Our target is a minimum direct gap of 5.344 eV for ScAlO3 (R3c), with a tolerance of 0.005 eV. The setting we vary is the strain along [1-100] under uniaxial stress, and each run uses r2SCAN in the unnamed plane-wave code. The available settings are -1, 0, +1 and +2 %. Calculations at any other setting cannot be requested.

At 0 %, the first calculation gives 5.380 eV. Since the result is too high and a single point says nothing about the direction, we add a run at +2 %, which gives 5.300 eV. A straight line through the last two runs reaches the target at about +0.9 %. The nearest setting available is +1 %, which gives 5.346 eV. That is close enough to 5.344 eV to fall within the tolerance, and the search stops after three runs.